At which share of K replaced by Rb does the lattice parameter a of KF (rock salt) reach 5.3394 Å, within 0.0200 Å? Calculations with PBEsol in Quantum ESPRESSO answer this. Calculations can be run at 0, 25, 50, 75 and 100 % only.

The first run, at 75 %, gives 5.5398 Å.

Too high. With one run the direction is unknown, so a second run is made at 25 %: 5.3835 Å.

The last two runs, joined by a straight line, put the target at about 11 %. The run at 0 %, nearest available, gives 5.2919 Å.

No available setting gives 5.3394 Å within the tolerance. It falls between the results for 0 % and 25 %, and the closer of these is 25 %, with 5.3835 Å. Linear interpolation suggests about 13 %.